The question here is at which biaxial strain in its plane the band gap of SnSe2 (single layer) reaches 0.864 eV, within 0.006 eV. We answer it with PBE calculations in SIESTA 5.4.2. The available settings are -1.2, 0, +1.2 and +2.4 %, and no others can be run.

The first result, at 0 %, is 0.824 eV. That falls short of the target. To see which way to go we need a second run, at -1.2 %, and it gives 0.774 eV. From a straight line through the last two points, the target should be at roughly +1.0 %. At +1.2 %, the nearest setting, we get 0.860 eV. This is close enough to the target of 0.864 eV, which ends the search after three runs.